### Which of the crystals that contain strontium comes closest to a target minimum direct gap

Among 11 crystals that contain strontium, which one reaches a minimum direct gap of 2.7 eV, within 0.1 eV? Candidates are calculated one by one with WC in GPAW. The table lists the known mean atomic mass for each candidate.

| candidate | structure | mean atomic mass (u) |
|---|---|---|
| Sr4SeS3 | Pm-3m | 65.7 |
| Sr2SiO4 | I4/mmm | 38.2 |
| Sr2ZrTiO6 | I4/m | 41.0 |
| SrLi4Se2I2 | P4/mmm | 58.6 |
| SrPH | R3m | 39.9 |
| Sr2ZnN2 | I4/mmm | 53.7 |
| Sr3TeO2 | P-3m1 | 70.4 |
| SrSe | CsCl type | 83.3 |
| Sr2TiSnO6 | Fm-3m | 43.8 |
| SrZrO3 | cubic perovskite | 45.4 |
| Sr2ZrTiO6 | P4mm | 41.0 |

To pick the next candidate, it helps that earlier results for crystals that contain strontium show the minimum direct gap mostly falling as the mean atomic mass rises: a higher mean atomic mass tends to mean a smaller minimum direct gap.

First up is Sr3TeO2, which gives 0.3 eV.

With the last result too low, Sr2ZrTiO6 (I4/m) follows (mean atomic mass 41.0 u, which is lower), and it gives 2.7 eV.

Close enough: this is the crystal that was wanted.